I sought the biaxial strain in the (111) plane at which the band gap of CsClO4 (F-43m) reaches 7.196 eV within 0.008 eV, using HSE06@PBE calculations in GPAW. All calculations start from structures that I relaxed previously with PBE. Calculations can be carried out only at the following settings: 0, +1.2, +2.4 and +3.6 %.

The initial calculation at 0 % resulted in 7.216 eV. Starting from an extreme setting gave a value that was too high. With every remaining setting on one side, +2.4 % was tried next, and the result was 7.135 eV. The runs at 0 % and +2.4 % fall on either side of the target. I therefore tried +1.2 %, in between, and found 7.177 eV. No available setting reached the target. The neighbouring settings 0 % and +1.2 % gave results on either side of 7.196 eV, but neither fell within the tolerance. The closer of the two was +1.2 %, with 7.177 eV, and a linear interpolation between them places the target at about +0.6 %.